Finding the pressure that gives Ba3Ti2SnO9 (P4/mmm) a wanted mean nearest-neighbour distance

At what pressure does Ba3Ti2SnO9 (P4/mmm) have a mean nearest-neighbour distance of 2.118 Å, to within 0.003 Å? I find out with calculations in the unnamed plane-wave code, using PBE. I can only run calculations at the following settings: 0, 4, 8 and 16 GPa.

The run at 0 GPa comes first and gives 2.178 Å. With the value too high at this point, I use the fact that pressure usually brings the atoms closer together. Accordingly I run 8 GPa next, which gives 2.146 Å. From the last two runs, a straight line points to about 15.0 GPa. At 16 GPa, the nearest available setting, the result is 2.120 Å. This result lies close enough to 2.118 Å, and the search ends after three runs.